**Search for a target bulk modulus among crystals of two elements**

The bulk modulus of 8 crystals of two elements is calculated one candidate at a time, with rVV10 in the unnamed code, until one comes within 1.00 GPa of 39.27 GPa. The candidates and their volumes per atom, taken from earlier calculations, are as follows.

```
candidate         volume per atom (Å³)
SnS (rock salt)                   25.6
GeI2 (R-3m)                       36.8
CoCl2 (R-3m)                      20.8
PdS2 (Pbca)                       19.8
As2Te3 (R-3m)                     29.6
CdI2 (P6_3mc)                     36.5
MnAu (CsCl type)                  16.8
CS2 (rutile)                      25.8
```

Previous results for crystals of two elements show volume per atom and bulk modulus varying in opposite directions in most cases, those with a larger volume per atom having a lower bulk modulus. This was used to direct the search.

For the first candidate, GeI2, the bulk modulus comes out as 19.15 GPa. Since the result is too low, As2Te3 is chosen next for its smaller volume per atom of 29.6 Å³. Its calculated value is 38.79 GPa. As the result lies within the tolerance, the search ended with this crystal.